The goal was to find, among 12 crystals with the rock-salt structure, a crystal with a maximum zone-centre phonon frequency without LO shift of 508.07 cm⁻¹, give or take 10.00 cm⁻¹. Candidates were calculated one by one with PBE in GPAW.

The table below shows the bulk modulus for every candidate, taken from earlier calculations.

| candidate | bulk modulus (GPa) |
|---|---|
| SrS | 49 |
| YP | 86 |
| LuTe | 66 |
| CaS | 57 |
| InSe | 51 |
| LaSe | 70 |
| ScN | 202 |
| AgBr | 40 |
| TiC | 255 |
| ZrC | 224 |
| ScP | 98 |
| AgCl | 43 |

Among crystals with the rock-salt structure, a higher bulk modulus had mostly gone together with a higher maximum zone-centre phonon frequency without LO shift in earlier results. The search made use of this.

The first candidate was LaSe, with a maximum zone-centre phonon frequency without LO shift of 176.57 cm⁻¹. Since the value was below the target, TiC was tried next, with a higher bulk modulus of 255 GPa. The result was 514.44 cm⁻¹. With that result, the search had found its crystal after two runs.